The task is to find, among 12 crystals of four elements, one whose Debye temperature is 123.0 K to within 10.0 K. Each candidate is calculated separately with MACE-MPA-0 in MACE.

For all candidates, the mean atomic mass is known in advance:

| candidate | structure | mean atomic mass (u) |
|---|---|---|
| ScPb2SbO6 | P4/mmm | 68 |
| Al3GaIn2N6 | P1 | 39 |
| NaScTa2O6 | Fm-3m | 53 |
| Hf2NbAl3C6 | C2 | 50 |
| Sc2FeGe2Sn4 | I4/mmm | 85 |
| LuScIn2O6 | P-3m1 | 55 |
| Y3Sc2In3O12 | R3 | 45 |
| SrCa2PbO | P4/mmm | 78 |
| Si2GeSnO8 | Cmm2 | 31 |
| NaScMn4As4 | C2/m | 59 |
| Na3AgGe2S6 | P1 | 43 |
| Al3In2As4N | Cm | 62 |

The choice is guided by earlier results for crystals of four elements, in which a higher mean atomic mass mostly comes with a lower Debye temperature.

The first candidate is Al3GaIn2N6, with a Debye temperature of 597.2 K. To bring the value down, we pick a crystal whose mean atomic mass is higher: SrCa2PbO, at 78 u. The result is 298.6 K. The result is above the target. We therefore turn to a crystal with a higher mean atomic mass, namely Sc2FeGe2Sn4 (85 u), and obtain 127.9 K. The search is therefore complete after three runs, and this crystal is the answer.